We have 14 crystals of three elements. We want one whose transverse speed of sound is 3.09 km/s, give or take 0.07 km/s. Candidates are calculated one by one with PET-OMat-S in UPET. Earlier calculations give the volume per atom of each candidate. They are listed below.

```
candidate  structure  volume per atom (Å³)
La3Zn2Tl       P-3m1                  28.5
Hf3IrSi4          Pm                  16.3
ZnAl2O4       spinel                   9.8
TiAlCu          P3m1                  14.9
HfGe2N4           Cc                  12.0
LuScOs4       P6_3mc                  17.2
MgMnS2          C2/m                  17.8
CoCuPt2          R3m                  13.8
TiAl2Ag        P-6m2                  16.6
Si3Sn2C3          Cm                  15.5
ThAl8Ni4      I4/mmm                  14.9
Al3PtRu2      P4/mmm                  13.8
MgZnSe2        I-42d                  25.3
Mg6SiSn2        Immm                  24.6
```

Earlier results for crystals of three elements show a pattern. Those with a larger volume per atom mostly have a lower transverse speed of sound. This guides our choice. We begin with MgMnS2. It gives 3.29 km/s. Too high. The next candidate should have a larger volume per atom. We take Mg6SiSn2 (24.6 Å³), which gives 3.12 km/s. This is the crystal we were looking for.